There are 11 crystals that contain aluminium to choose from. We want a formation energy of -0.4026 eV/atom, with a tolerance of 0.0200 eV/atom. UPET computes one candidate at a time with PET-OMat-S.

The table gives the mean nearest-neighbour distance for each candidate. These values come from earlier calculations.

```
candidate,mean nearest-neighbour distance (Å)
Hf3Al2Pb3C2 (P-4m2),2.487
HfNbAl3C4 (P-6m2),2.085
HfAlCu2 (P4mm),2.606
AlGaInSb3 (Pmm2),2.733
AlInB6N8 (Cm),1.557
Al2Pt (I4/mmm),2.579
ZnAl2GeN4 (Pm),1.885
AlGaInAs3 (Cm),2.512
CaLiAlAs2 (Pmmm),2.675
Ti2Al12WMo (P4/mmm),2.700
Al3P2N (Imm2),2.079
```

The choice rests on earlier results for crystals that contain aluminium. There, a larger mean nearest-neighbour distance mostly comes with a higher formation energy. The first calculation is for Al3P2N. It yields -0.7413 eV/atom. The value is too low. We choose Hf3Al2Pb3C2, whose mean nearest-neighbour distance is larger, at 2.487 Å. It returns 0.3107 eV/atom. The last two results define a straight line. It reaches the target at a mean nearest-neighbour distance of roughly 2.210 Å. The nearest candidate left is HfNbAl3C4, at 2.085 Å, which gives -0.4122 eV/atom. This crystal is the one we were looking for. The search ends.